At which share of Zn replaced by Mg does the density of Zn2TeSe (I-42d) equal 4.9 g/cm³, within 0.1 g/cm³? Calculations with r2SCAN in the unnamed plane-wave code settle it. Only 0, 25, 50, 75 and 100 % can be used. Other settings are not available for runs.

At 100 %, the first calculation gives 3.6 g/cm³. No setting lies past the one used first. That first value was too low. The search can therefore move in one direction only. It moves to 50 %, which gives 4.5 g/cm³. A straight line through the last two runs reaches the target at about 28 %. The nearest available setting is 25 %. It gives 4.9 g/cm³. The target is met. The search ends here, after three runs.

Below is the full list of runs. The rows follow the order of the calculations.

| share replaced (%) | density (g/cm³) |
|---|---|
| 100 | 3.6 |
| 50 | 4.5 |
| 25 | 4.9 |